Finding the share of Pb replaced by Cd that gives PbTe (rock salt) the lattice parameter a I want

Which share of Pb replaced by Cd brings the lattice parameter a of PbTe (rock salt) to 6.2347 Å, within 0.0200 Å, can be answered with PBEsol calculations in VASP, and that is what was done here. Only 0, 25, 50, 75 and 100 % are available as settings for the runs.

The first run, at 0 %, gives 6.4436 Å. The first run used the setting at the very end of the range, and its result was too high, so the search continued with the settings on the only side left, beginning with 25 %. It gave 6.3398 Å.

Drawing a straight line through the two most recent points puts the target near 50 %, so the next run is at 50 %, the closest setting available, and it yields 6.2316 Å. The result is within the tolerance, which ends the search after three runs.